It is to be determined at which biaxial strain in the (001) plane the band gap of W3MoSe8 (Imm2) is 0.847 eV, with a tolerance of 0.004 eV. optB88-vdW calculations in CP2K 2026.2 are used for this. The structures used here had been relaxed beforehand with PBE+D3(BJ). The choice of setting is confined to -1, -0.5, 0, +0.5 and +1 %, as runs cannot be performed anywhere else.

A first run was made at 0 %, giving 0.826 eV.
As the value is too low and the direction could not yet be judged, a second run was carried out at +1 %. A value of 0.869 eV was obtained.
The linear estimate based on the last two runs is about +0.49 %. Since +0.5 % is the nearest available setting, it was chosen, giving 0.848 eV.
This agrees with the target of 0.847 eV within the tolerance. The search is therefore completed, after three runs.